Matching a wanted mean nearest-neighbour distance among crystals of three elements

This section looks for one among 13 crystals of three elements with a mean nearest-neighbour distance of 2.3641 Å, within 0.0400 Å. Candidates are calculated one at a time with r2SCAN in GPAW 26.7.0.

For each candidate, the known mean atomic mass is listed below.

```
candidate,structure,mean atomic mass (u)
TiNb2N3,P4/mmm,46
Li2InAu,F-43m,81
Cs2PdBr4,P4/mmm,99
Hf2AlC,Imm2,99
CsHF2,I4/mcm,43
TaVW2,Pmmm,150
TiCuMo,half-Heusler,69
CoSiGe,half-Heusler,53
Cr5W2N7,P-6m2,52
Pd4SiGe3,P2_1/m,84
Ga3InAs4,P3m1,78
Cu2SiO4,I-42m,31
BePbS2,I4/mcm,70
```

Earlier results for crystals of three elements show that those with a higher mean atomic mass mostly have a larger mean nearest-neighbour distance. This guides the choice.

TiNb2N3 is the first candidate. Its mean nearest-neighbour distance is 2.1537 Å. The value is too low. So the search moves to a higher mean atomic mass. The next candidate is TiCuMo (69 u), which gives 2.5943 Å. On a straight line through the last two points, the target lies at a mean atomic mass of about 57 u. CoSiGe, with 53 u, is nearest among those left. Its result is 2.3635 Å. So this crystal meets the target of 2.3641 Å. The search stops.